## LiGaCo2O4 (C2/m): lattice parameter a controlled by pressure

At what pressure does LiGaCo2O4 (C2/m) have a lattice parameter a of 11.061 Å, within 0.020 Å? Calculations with PET-OMAD-S in UPET answer this. The data cover the settings 0, 4, 8 and 16 GPa and no others.

Starting at 8 GPa yields 10.961 Å. Given that pressure usually shortens the lattice parameters, and that the present result is too low, the search continues with 0 GPa. The value there is 11.178 Å.

Drawing a straight line through the two latest results puts the target near 4.3 GPa. At 4 GPa, the nearest setting, the result is 11.050 Å. The search is complete after three runs, since the result lies within the tolerance.